For ZnS (wurtzite), we seek the biaxial strain in the (11-20) plane at which the volume per atom equals 19.59 Å³ within 0.02 Å³, using Stillinger-Weber calculations in LAMMPS. For reference, the available settings are -3, -2, -1 and 0 %, and no others.

The search starts at 0 %, with a result of 19.75 Å³. So far the result is too high, and stretching a crystal usually gives it more volume. The search therefore continues with -2 %, and the value becomes 19.44 Å³. A linear estimate based on the two most recent runs points to about -1.0 %. Running at the nearest setting, -1 %, gives 19.59 Å³. With this, the target of 19.59 Å³ is reached within the tolerance, and no further runs are needed.